# Searching crystals of space group Imm2 for a chosen volume per atom

We searched 15 crystals of space group Imm2 for one with a volume per atom of 26.19 Å³, within 0.90 Å³, computing the volume per atom of each candidate in turn with PET-MAD-S 1.6 in UPET.

The candidates and their known mean atomic mass are as follows.

```
candidate,mean atomic mass (u)
Al2Ga3As5,63.77
RbSrBi,127.36
Al3As2P,43.63
Zr3Si3N8,33.57
Cu2GeS3,49.32
Ga2In3As2P3,72.67
Sc2GeTe2Se2,82.24
SnPb2SeS2,112.70
LiRh3,78.92
HfNb2CN2,67.39
Cd5Te4S,110.45
Zr4HfCN4,61.14
MgZn2InPt2,110.01
Ga2Te3,104.45
Nb2CS,57.47
```

In earlier results for crystals of space group Imm2, the volume per atom was mostly larger where the mean atomic mass was higher. The search uses this as a guide. The search began with Al3As2P, with a result of 22.10 Å³. This is too low, so we turned to a crystal with a higher mean atomic mass: Nb2CS, whose mean atomic mass is 57.47 u, gives 13.53 Å³. The outcome for Nb2CS runs against the rule of thumb, showing that the mean atomic mass does not account for everything. The search continued. Since the result is too low, we chose Ga2Te3, whose mean atomic mass is higher at 104.45 u, and obtained 31.95 Å³. The last two results, taken on a straight line, call for a mean atomic mass near 89.76 u, and the best match remaining, Sc2GeTe2Se2 with 82.24 u, gives 26.65 Å³. This is within the tolerance, so the crystal sought has been found after four runs.